**A search over crystals of two elements for a chosen value of longitudinal speed of sound**

Among 9 crystals of two elements, we look for one with a longitudinal speed of sound of 5.686 km/s, within 0.200 km/s. The longitudinal speed of sound is calculated with PBE+D4 in VASP for one candidate after another.

Earlier calculations have already provided the volume per atom for all candidates. They are collected in the following table.

| candidate | structure | volume per atom (Å³) |
|---|---|---|
| CsI | rock salt | 57.671 |
| GaAs | zinc blende | 22.716 |
| GaAs | wurtzite | 22.710 |
| AlSb | zinc blende | 29.130 |
| GaP | zinc blende | 20.038 |
| InP | zinc blende | 25.554 |
| CsBr | rock salt | 48.628 |
| AlAs | wurtzite | 22.767 |
| AlP | zinc blende | 20.237 |

Among crystals of two elements, a larger volume per atom has mostly gone together with a lower longitudinal speed of sound in earlier results, and this guides our choice. Starting with CsBr, we obtain 2.266 km/s. Since we are below the target, we choose a crystal with a smaller volume per atom. AlAs, at 22.767 Å³, gives 5.810 km/s. AlAs meets the target with 5.810 km/s, close enough to 5.686 km/s, after two runs.